Determination of the biaxial strain in the (10-10) plane that yields a prescribed maximum atomic spin moment in Y2MnCrO6 (P-6m2)

Calculations with PBE in Quantum ESPRESSO are used to find the biaxial strain in the (10-10) plane for which Y2MnCrO6 (P-6m2) attains a maximum atomic spin moment of 3.174 μB, to within 0.007 μB. The settings considered here are restricted to -2.4, -1.2, 0, +1.2 and +2.4 %.

Starting at 0 %, the calculation gives 3.135 μB.
As the value lies below the target and one run alone does not indicate the trend, +1.2 % is tried next, giving 3.155 μB.
From a straight line through the two most recent results, the target is expected at about +2.3 %. The run is made at +2.4 %, the nearest available setting, and gives 3.191 μB.
No setting was found that meets the target. The results for +1.2 % and +2.4 %, which are adjacent, enclose 3.174 μB, yet both lie outside the tolerance. The nearest value, 3.191 μB, is obtained with +2.4 %, and a straight line between the two results reaches the target at roughly +1.8 %.